## Picking from crystals of space group C2/m a crystal with the right formation energy

Here is the search for a formation energy of -0.46 eV/atom, within 0.08 eV/atom, among 10 crystals of space group C2/m. The formation energy was calculated for one candidate at a time, with PBEsol in VASP.

For each candidate, the volume per atom is known from earlier work, and I've listed it below.

| candidate | volume per atom (Å³) |
|---|---|
| Pb5Te2Se3 | 30.32 |
| LaScAu2O4 | 16.20 |
| LaAg2PS4 | 19.19 |
| TiO2 | 11.84 |
| InTe | 30.45 |
| Sb4N3F3 | 15.34 |
| SnPb4Te5 | 32.97 |
| TiMoN2 | 9.62 |
| Sc5GaN6 | 10.94 |
| Ga3Ag2Sn | 18.59 |

Within crystals of space group C2/m, earlier results point to a higher formation energy for those with a larger volume per atom in most cases, so I used that as a guide.

The search began with Sc5GaN6, giving -1.74 eV/atom. Too low, so I moved to a crystal with a larger volume per atom, namely LaAg2PS4 (19.19 Å³), which gave -0.62 eV/atom. The value falls short, which calls for a larger volume per atom. InTe, with 30.45 Å³, gave -0.27 eV/atom. Being above the target, this pointed towards a smaller volume per atom, so I took Pb5Te2Se3 next, with a volume per atom of 30.32 Å³, and got -0.46 eV/atom. With -0.46 eV/atom, Pb5Te2Se3 is within range of -0.46 eV/atom, which ended the search after four runs.